Finding the biaxial strain in the (0001) plane at which Zr4HfN5 (R-3m) attains a chosen mean nearest-neighbour distance

This section concerns the biaxial strain in the (0001) plane needed for the mean nearest-neighbour distance of Zr4HfN5 (R-3m) to reach 2.297 Å, within a tolerance of 0.002 Å. I ran PET-OMat-S calculations in UPET 0.3.1 at successive settings. Calculations can be carried out only at the following settings: -2, -1, 0, +1 and +2 %.

My first run used 0 % and gave a value of 2.279 Å.

The value obtained so far was too low. Since stretching a crystal usually moves its atoms apart, I chose +2 % as the next setting, which gave 2.297 Å.

With this value inside the tolerance, I stopped the search after two runs in total.